Tuning KNi2Se2 (I4/mmm) to a wanted density by varying the pressure

At what pressure does KNi2Se2 (I4/mmm) reach a density of 5.724 g/cm³, to within 0.030 g/cm³? Calculations with PET-MAD-S 1.6 in UPET can settle this. For this one, runs can be done at 0, 1.5, 3 and 4.5 GPa and nowhere in between.

I started at 0 GPa, which gives 5.211 g/cm³.

The value so far is too low. Since pressure raises the density, the next setting to try is 1.5 GPa, and that gives 5.408 g/cm³.

From the last two results, a straight line hits the target at roughly 3.9 GPa. The nearest setting, 4.5 GPa, gives 5.727 g/cm³.

That meets the target within the tolerance, and the search ends here.